Which share of P replaced by As brings the Young's modulus of GaP (zinc blende) to 112 GPa, within 1 GPa? Calculations with PBE in VASP can answer this. It should be said that the calculations are restricted to 0, 25, 50, 75 and 100 %.

At 25 %, the calculation gives 119 GPa. That is too high, and a single run does not show which way to go, so the next run was at 50 %. It gave 112 GPa. This lies within the tolerance, so the search ends here.